Calculations with VASP at the r2SCAN level are employed to determine the biaxial strain in the (100) plane at which the density of NbW2Si3Ge3 (I4mm) equals 9.40 g/cm³ within 0.02 g/cm³. Only the settings -2, -1, 0, +1 and +2 % are accessible to the calculations, which restricts the comparison to these points.

The search begins at 0 %, where the result is 9.64 g/cm³. The result so far was too high, and since stretching a crystal usually lowers its density, the next run used +2 %, which gave 9.41 g/cm³. The result is therefore close enough to the target, and the search concluded after two runs.